Searching among crystals that contain copper for a crystal with a chosen density

Which of 14 crystals that contain copper has a density of 9.3 g/cm³, to within 0.2 g/cm³? The density is calculated for one candidate after another with MACE-MPA-0 in MACE.

For all candidates the mean atomic mass is known in advance, as the table shows.

| candidate | structure | mean atomic mass (u) |
|---|---|---|
| TiAlCu | I4mm | 46.13 |
| FeCuP | P-62m | 50.12 |
| Ga2Cu2Te3S | Pc | 85.17 |
| CuAg2Sn | Pm | 99.50 |
| Al3Cu2Ir | Fmm2 | 66.71 |
| CuAg2AuPd2Sn2 | Pm | 115.81 |
| Ni3Cu5 | Cm | 61.73 |
| Cu6SeS5 | Cm | 51.71 |
| Ga2Cu2TeS3 | C2 | 61.29 |
| Nb2CuSi2 | Immm | 61.11 |
| CaCu2PbSe4 | I-4 | 86.28 |
| CoNi2Cu3 | Pmmm | 61.16 |
| CuAg5Sn2 | Pmm2 | 105.04 |
| Al2Ni3Cu | P-6m2 | 48.93 |

Guiding the choice is a rule from earlier results for crystals that contain copper: a higher mean atomic mass mostly comes with a higher density.

1. The first candidate is TiAlCu, with a density of 5.3 g/cm³.
2. Too low. Next is CaCu2PbSe4, whose mean atomic mass of 86.28 u is higher, with a result of 5.2 g/cm³.
3. Contrary to the rule of thumb, the value for CaCu2PbSe4 lies further off, so mean atomic mass does not settle everything. The search goes on from here. Since the result is too low, CuAg2AuPd2Sn2 is chosen next for its higher mean atomic mass of 115.81 u, and it gives 11.0 g/cm³.
4. Next, CuAg5Sn2 is chosen, since its mean atomic mass of 105.04 u lies nearest to the 107.15 u given by a straight line through the last two results. It gives 9.4 g/cm³.

Here the result is within the tolerance around the target 9.3 g/cm³, so this is the crystal sought.